The density of CsLuS2 (R-3m) depends on the share of Lu replaced by La. We look for the share of Lu replaced by La at which it equals 4.586 g/cm³, within 0.060 g/cm³. All runs use PET-OMat-S in UPET. Runs are possible only at the settings 0, 33.3, 66.7 and 100 %.

We begin at 100 %. The result is 4.215 g/cm³. A first result below the target at the outermost setting leaves only one direction open. The search therefore turns to 33.3 % and finds 5.021 g/cm³. From the last two points, a straight line predicts the target at roughly 69 %. We choose 66.7 %, which is closest. The result is 4.599 g/cm³. That is close enough to 4.586 g/cm³. No further run is needed.